Dependence of the band gap of HgI (I4/mmm) on pressure

For HgI (I4/mmm), we seek the pressure at which the band gap comes to 1.67 eV within 0.03 eV, using r2SCAN calculations in Quantum ESPRESSO 7.5. Geometries come from a separate, earlier relaxation with HSE06+D3. Calculations are available only at 0, 0.5, 1 and 2 GPa, so the answer must be chosen from these settings.

The search begins at 0 GPa with a value of 2.03 eV. A value above the target at the extreme first setting leaves only the settings on one side. Of these, 1 GPa comes next and yields 1.67 eV. The result is within the tolerance, which ends the search after two runs.